Screening crystals of three elements for a chosen volume per atom

I looked among 9 crystals of three elements for a volume per atom of 47.81 Å³, within 0.90 Å³. The volume per atom was calculated for one candidate after another, with AM05 in SIESTA 5.4.2. For all candidates, the mean atomic mass was known beforehand. It is listed here.

```
candidate         structure  mean atomic mass (u)
ScAlO3                 R-3c                 23.99
KSbS2                  C2/c                 56.24
CoSbO3                 P4mm                 45.74
MgCd2Se3             P6_3mc                 81.01
YHSe                  P-6m2                 56.30
K6SeC                 P-6m2                 40.70
ScVSi2               Pmn2_1                 38.02
Ba3BiP                P-6m2                130.39
TaAgO3     cubic perovskite                 67.36
```

Among crystals of three elements, earlier results show that those with a higher mean atomic mass mostly have a larger volume per atom. I used this to guide the choice.

The first candidate is K6SeC, and its volume per atom comes out as 34.76 Å³.

Since the result is too low, the next candidate has a higher mean atomic mass. I chose TaAgO3 (67.36 u), which gives 12.35 Å³.

The result for TaAgO3 moved away from the target, against the rule of thumb, so the mean atomic mass is not all that counts. I continue the search. Since the result is too low, the next candidate has a higher mean atomic mass. I chose Ba3BiP (130.39 u), which gives 47.92 Å³.

I stopped at Ba3BiP, which gives 47.92 Å³ and so meets the target.